## Determination of the strain along [100] under uniaxial stress at which RuTe2 (Pnnm) attains a prescribed volume per atom

Calculations with PBE+rVV10L, performed with VASP, are used to establish at which strain along [100] under uniaxial stress the volume per atom of RuTe2 (Pnnm) comes to 23.25 Å³ within 0.02 Å³. The settings open to calculation are restricted to 0, +1.2, +2.4 and +3.6 %.

A first calculation is made at 0 %, giving 23.14 Å³. The value obtained so far is too low. Since stretching a crystal usually gives it more volume, the next run is made at +2.4 %, which gives 23.38 Å³.

A linear estimate from the last two runs places the target at about +1.1 %. The run is therefore made at +1.2 %, the nearest available setting, and yields 23.26 Å³. The tolerance is thereby met, and no further runs are needed.